The aim is to find the biaxial strain in the (110) plane at which the volume per atom of NiRhMo6 (Pm-3) reaches 15.28 Å³, within 0.03 Å³. Calculations with PBE in VASP are used to answer this. At settings other than -1, 0, +1 and +2 %, no runs could be done.

A first run at +1 % results in 15.18 Å³. Up to this point the value was too low. It is known that stretching a crystal usually gives it more volume, so the search moved to +2 % and obtained 15.34 Å³. The search ended without a match. Between the adjacent settings +1 % and +2 % the result passes 15.28 Å³, but neither setting is within the tolerance. The best is +2 %, with 15.34 Å³, and a straight line between the two points reaches the target at about +1.6 %.